# Selection of a candidate from films with (111) faces on the basis of surface energy

This section describes a search among 13 films with (111) faces for a surface energy of 3.234 J/m² (tolerance 0.100 J/m²). Candidates were calculated sequentially with PBEsol in Quantum ESPRESSO.

Earlier calculations provide the mean nearest-neighbour distance for every candidate. These values are collected in the following table.

| candidate | crystal structure | film | mean nearest-neighbour distance (Å) |
|---|---|---|---|
| Ru(111) | fcc | 6.5 Å | 2.60 |
| BaCl2(111) | fluorite | 16.7 Å | 3.12 |
| CuRu3(111) | Cu3Au type | 8.6 Å | 2.56 |
| MnNi3(111) | Cu3Au type | 6.1 Å | 2.45 |
| AgAu3(111) | Cu3Au type | 4.7 Å | 2.87 |
| MnPt3(111) | Cu3Au type | 6.7 Å | 2.71 |
| FeCo3(111) | Cu3Au type | 8.0 Å | 2.42 |
| Fe(111) | bcc | 8.9 Å | 2.35 |
| LaIn3(111) | Cu3Au type | 5.4 Å | 3.04 |
| La3Mg(111) | Cu3Au type | 8.7 Å | 3.48 |
| LaPd3(111) | Cu3Au type | 7.2 Å | 2.87 |
| Al(111) | fcc | 11.7 Å | 2.84 |
| CaCl2(111) | fluorite | 11.5 Å | 2.86 |

For films with (111) faces, earlier calculations indicate that the surface energy is mostly lower where the mean nearest-neighbour distance is larger. This relation informed the order in which candidates were examined. Starting with Al(111), the calculated surface energy is 0.971 J/m². This is too low, so a crystal with a smaller mean nearest-neighbour distance was chosen next: Fe(111), with a mean nearest-neighbour distance of 2.35 Å. It gives 3.206 J/m². This crystal is therefore the one sought, and the search ends here.